I search for the biaxial strain in the (001) plane that brings the mean nearest-neighbour distance of AgMo (Cmmm) to 2.66 Å ± 0.01 Å, calculating with PBEsol in SIESTA 5.4.2. Runs are available at -1.6, -0.8, 0, +0.8 and +1.6 % and at no other settings.

Starting at 0 %, I get 2.64 Å. My current result is too low, and stretching a crystal usually moves its atoms apart. I therefore chose +0.8 % and obtained 2.66 Å. The value is close enough to 2.66 Å, so I end the search after two runs.